Matching a wanted bulk modulus within crystals of space group P-1 that contain fluorine

Among 10 crystals of space group P-1 that contain fluorine, we search for one whose bulk modulus is 10.49 GPa within 0.20 GPa. The candidates are calculated one by one with rVV10, using the unnamed code. From earlier calculations, the volume per atom of each candidate is already known. The values are listed below.

\begin{tabular}{lr}
\hline
candidate & volume per atom (Å³) \\
\hline
C4S3F4 & 15.6 \\
SiH22C16Br6N2F2 & 11.8 \\
TeH2C10O2F4 & 12.2 \\
PTeH2C8F3 & 13.4 \\
HgH4C3NF2 & 10.1 \\
SnAs2H22C16Br6F2 & 13.5 \\
PH2SeC8F3 & 12.7 \\
SnH22C16Br6N2F2 & 12.3 \\
PH2C8OF3 & 11.8 \\
PbH22C16Br6N2F2 & 12.4 \\
\hline
\end{tabular}

In crystals of space group P-1 that contain fluorine, as earlier results show, the bulk modulus mostly decreases as the volume per atom becomes larger. This served as our guide in the search.

First we calculate PH2SeC8F3 and obtain 16.29 GPa. Too high, so we move to a larger volume per atom. The candidate SnAs2H22C16Br6F2 has 13.5 Å³ and gives 10.63 GPa. This is within the tolerance of the target value, so this crystal is the one we wanted and no further candidates need to be checked.